**Cu5W (P6_322): setting the volume per atom by pressure**

The question is which pressure brings the volume per atom of Cu5W (P6_322) to 11.535 Å³, within 0.050 Å³. Calculations with EAM in LAMMPS answer it. The set of possible settings is limited to 0, 3, 6, 9 and 12 GPa.

Run one is at 3 GPa. It gives 12.172 Å³. So far the result is too high. Since pressure lowers the volume per atom, the next setting is 9 GPa. It gave 11.695 Å³. A straight line through the last two results points to roughly 11.0 GPa. The next run uses 12 GPa, the nearest setting. It yields 11.510 Å³. The search is done. The setting 12 GPa gives 11.510 Å³, which meets the target.